The mean nearest-neighbour distance of crystals that contain silicon and the search for a target value

Among 15 crystals that contain silicon, a crystal with a mean nearest-neighbour distance of 2.3475 Å is sought, with a tolerance of 0.0300 Å. Each candidate is calculated in turn, using SevenNet-l3i5 in SevenNet. The mean atomic mass of each candidate is already known and listed below.

| candidate | structure | mean atomic mass (u) |
|---|---|---|
| CaZnSi2O6 | C2/c | 25.8 |
| TiTaNbSi6 | P2 | 54.5 |
| Cd2SiO4 | spinel | 45.3 |
| TaSiC2 | R3m | 58.3 |
| Si2Ge11Sn3 | Pm | 75.7 |
| CdSi2SnO6 | C2/c | 38.3 |
| ZrSiO4 | P4/mmm | 30.6 |
| Co3NiSi8 | Cmmm | 38.3 |
| ZnSiO3 | R3c | 28.3 |
| Co3PtSi4 | R3 | 60.5 |
| SiS2 | I-42d | 30.7 |
| Fe5SiB2 | I4/mcm | 41.1 |
| SnSiO4 | I-4 | 35.1 |
| SiGe5 | P2/m | 65.2 |
| Si2Ge3Sn | Imm2 | 65.5 |

The choice of candidates rests on earlier results for crystals that contain silicon. In these, the mean nearest-neighbour distance is mostly larger where the mean atomic mass is higher.

The first calculation is for CdSi2SnO6. It yields a mean nearest-neighbour distance of 1.7694 Å. Since the result is too low, Si2Ge3Sn is chosen next for its higher mean atomic mass of 65.5 u. It yields 2.4610 Å. Line through the last two results: mean atomic mass ≈ 61.0 u. Nearest candidate left is Co3PtSi4 at 60.5 u. It gives 2.3563 Å. The target was 2.3475 Å, and this result lies within the tolerance. This crystal is therefore the one that was sought.